## Progress report: searching crystals that contain lanthanum for a given density

My aim is a crystal among 14 crystals that contain lanthanum with a density of 2.8 g/cm³, give or take 0.2 g/cm³. I run PBE calculations in VASP 6.6.1 for one candidate after another.

Here is the mean atomic mass of every candidate, known in advance.

```
candidate          structure  mean atomic mass (u)
CaLaAlO4                I4mm                 38.57
LaPb2PS6                C2/m                 77.66
LaNi5                 P6/mmm                 72.06
CaLaAl2O6              Fm-3m                 32.89
KLaAl8                  C2/m                 39.39
SrLaInO4                I4mm                 57.91
La3ScCl4O4              I4mm                 55.62
LaIr2            cubic Laves                174.45
LaFeTe3     cubic perovskite                115.51
La2LuYO6                  Cm                 63.77
Rb2LaLuS4               C2/m                 76.63
LaGePb                 P-6m2                139.58
LaYTa2O8                  P2                 59.81
LaYMgO4                 I4mm                 45.16
```

To choose the next candidate, I relied on earlier results for crystals that contain lanthanum: in these, a higher mean atomic mass mostly comes with a higher density.

I started with LaPb2PS6. Its density comes out as 5.4 g/cm³. Since the result is too high, I moved to KLaAl8, whose mean atomic mass is lower at 39.39 u. The result is 2.9 g/cm³. I therefore ended the search here, since this is the crystal I set out to find.